At what strain along [001] under uniaxial stress does the band gap of Mo4TeSe7 (Cm) come to 0.890 eV, within 0.006 eV? This is answered by calculations with r2SCAN+D3(BJ), carried out in VASP. Calculations exist at -1, 0, +1 and +2 %. Settings in between were not run.

A first run is made at 0 %. It gives 0.910 eV. This is too high. With one run it is not yet clear which way to go, so a second run is made at −1 %. It gives 0.928 eV. Drawing a straight line through the last two results puts the target near +1.1 %. The closest setting that can be used is +1 %, and it gives 0.887 eV. That lies close enough to the target of 0.890 eV, so no further runs are needed.